Rb2Se (antifluorite): pressure required for a given volume per atom

For Rb2Se (antifluorite), which pressure gives a volume per atom of 36.5 Å³ within 0.4 Å³? Calculations with r2SCAN in VASP decide. Given: calculations can be carried out at 0, 1, 2 and 4 GPa and at no intermediate or further setting.

First result, at 0 GPa, is 43.5 Å³. The value so far is too high. Since pressure lowers the volume per atom, the next setting is 2 GPa, on the side this indicates. It gives 39.2 Å³. The last two runs, joined by a straight line, put the target near 3.3 GPa. Run at 4 GPa, the closest available: 36.5 Å³. This is within the tolerance, and the search ends.